Finding the biaxial strain in the (001) plane that gives SnSiO4 (Cmmm) a set band gap

The band gap of SnSiO4 (Cmmm) depends on the biaxial strain in the (001) plane. We look for the setting that gives 2.22 eV, within 0.01 eV. Each run uses PBEsol in GPAW. We can run the calculation only at -1.5, -1, -0.5 and 0 %.

Run one uses 0 % and yields 2.14 eV. With the first run placed at the extreme end of the range and its result too low, the search could only move in one direction. -1 % was therefore tried next, giving 2.31 eV. The last two runs give a linear estimate of about -0.47 %. We choose -0.5 %, the closest setting, and find 2.22 eV. This meets the target of 2.22 eV. The search ends.